Search among films with (001) faces for a crystal with a set ionisation energy

The question addressed is which of 13 films with (001) faces has an ionisation energy of 5.25 eV, within 0.10 eV. The ionisation energy is calculated one candidate at a time with AM05 in SIESTA 5.4.2.

The following table lists the band gap of the candidates, taken from earlier calculations.

```
candidate,crystal structure,film,band gap (eV)
AgAsO2(001),C2,6.3 Å,2.362
NaBr(001),rock salt,11.9 Å,4.470
Sn(001),diamond,"11.6 Å, H-capped",0.440
PbF2(001),Pnma,15.7 Å,4.344
RbReO4(001),I4_1/a,6.5 Å,4.287
YNbO4(001),P2/c,7.9 Å,3.450
ZnP2(001),–,"14 Å, P at the surface",1.581
Ta2ZnO6(001),P4_2/mnm,18.3 Å,2.326
Zn3SbP5(001),–,"14 Å, Sb at the surface",1.287
Zn3AsP5(001),–,"14 Å, As at the surface",1.458
Si(001),diamond,"6.8 Å, H-capped",1.608
MgS(001),rock salt,7.8 Å,2.651
ZrHfO4(001),P2_1,10.5 Å,2.783
```

For films with (001) faces, it is known from earlier results that a larger band gap mostly goes with a higher ionisation energy. Candidates are chosen with this in mind.

1. A first calculation was made for Ta2ZnO6(001), giving 6.87 eV.
2. Since the result was too high, Sn(001) was chosen next for its smaller band gap of 0.440 eV. A value of 4.67 eV was obtained.
3. The linear estimate based on the last two results is a band gap of about 0.937 eV. Since Zn3SbP5(001), with 1.287 eV, comes nearest among the remaining candidates, it was chosen, and 4.07 eV was found.
4. The result for Zn3SbP5(001) moved away from the target, against the rule of thumb, so the band gap is evidently not all that counts. The search was continued. Since the result was too low, Si(001) was chosen next for its larger band gap of 1.608 eV. A value of 5.20 eV was obtained.

Since this crystal meets the target, it is taken as the result of the search, which required four runs.